Out of 15 crystals that contain tungsten, we want the one with a density of 11.33 g/cm³, within 0.30 g/cm³. Calculations use LDA in the unnamed code and treat one candidate at a time.

Below is the mean atomic mass of each candidate, known before the search starts.

```
candidate,structure,mean atomic mass (u)
Zr2HfWCl12,R-3m,60.64
WGe2,I4/mmm,109.70
NbWCN,Pmn2_1,75.69
Zn6WO8,Fm-3m,46.94
WTeO6,R-3,50.93
HfW2SnS8,Pmm2,76.78
WMoO4,Cmmm,57.30
ZrWS4,P-6m2,67.22
WSiGe,I4mm,94.85
WSi2,P6/mmm,80.00
CaWO4,I4_1/a,47.99
Co2W,CdI2 type,100.57
Ta2WN3,R32,97.96
WSiGe2O8,Cmm2,40.43
WMo2C3,P-6m2,68.63
```

Earlier results for crystals that contain tungsten show that those with a higher mean atomic mass mostly have a higher density. We use this to decide which candidate to try next.

1. For WSi2, the first crystal we calculate, the density is 9.84 g/cm³.
2. As the value falls short of the target, the next candidate is chosen with a higher mean atomic mass. This is WSiGe (94.85 u), which yields 11.36 g/cm³.

The search ends here, since this is the crystal we wanted.